For Mg2C (antifluorite), the static permittivity depends on the strain along [001] under uniaxial stress. The aim is a static permittivity of 15.90, within 0.05. We calculate it with PBEsol in VASP. Calculations are available only at the following settings: -3.6, -2.4, -1.2 and 0 %.

The first setting is 0 %. It gives 16.65. The value from the first run is too high. That run used the outermost setting, so nothing lies further in that direction. We therefore turn to -1.2 %, and obtain 16.23. A linear estimate from the last two results points to about -2.1 %. We take the closest setting, -2.4 %, and obtain 15.88. This is within the tolerance. No further run is needed.